**Finding the biaxial strain in the (100) plane for a target in-plane stress in MgGeP2 (I-42d)**

The question is at which biaxial strain in the (100) plane the in-plane stress of MgGeP2 (I-42d) reaches 1.29 GPa, within 0.10 GPa. Calculations with SevenNet-0 in SevenNet answer it. The only settings that can be computed are -2, -1, +1 and +2 %.

A first calculation at +1 % yields 0.67 GPa.

The current value is too low. From physics, more stretching needs more tensile stress. The search therefore moves to +2 %. This run gives 1.31 GPa.

This meets the target. At +2 %, the value is 1.31 GPa.